Target: a maximum atomic spin moment of 4.47 μB ± 0.20 μB. Candidates: 12 crystals that contain rhodium. Method: PBE+U, VASP, one candidate per run. The table below lists the volume per atom of each candidate, taken from earlier calculations.

<table>
<tr><th>candidate</th><th>structure</th><th>volume per atom (Å³)</th></tr>
<tr><td>MnAgRhO4</td><td>Imma</td><td>12.41</td></tr>
<tr><td>Gd2Ga9Rh3</td><td>Cmcm</td><td>17.12</td></tr>
<tr><td>GdAgRh</td><td>Pnma</td><td>20.69</td></tr>
<tr><td>LaCo3Rh4O12</td><td>Im-3</td><td>10.64</td></tr>
<tr><td>MnRh3O6</td><td>Cmmm</td><td>11.33</td></tr>
<tr><td>VCd3RhO6</td><td>P-1</td><td>13.19</td></tr>
<tr><td>LiFeRhF6</td><td>P4_2nm</td><td>11.96</td></tr>
<tr><td>GdIn3AgRh</td><td>Pmma</td><td>22.22</td></tr>
<tr><td>VRhO3</td><td>R3c</td><td>10.75</td></tr>
<tr><td>Eu3Rh8C6</td><td>Fmmm</td><td>13.65</td></tr>
<tr><td>NaNiRhF6</td><td>P4_2nm</td><td>12.61</td></tr>
<tr><td>Gd3RhRu</td><td>P6_3/m</td><td>24.74</td></tr>
</table>

Among crystals that contain rhodium, earlier calculations indicate that a larger volume per atom usually goes with a larger maximum atomic spin moment, and the search is guided accordingly.

1. First to be calculated is GdIn3AgRh, with 6.95 μB.
2. This is too high, so a crystal with a smaller volume per atom is taken next: Gd2Ga9Rh3, with 17.12 Å³. It gives 6.92 μB.
3. Since the value lies above the target, MnRh3O6 is chosen for its smaller volume per atom of 11.33 Å³. Its result is 4.49 μB.

This crystal is therefore the one sought, and no further candidates are examined.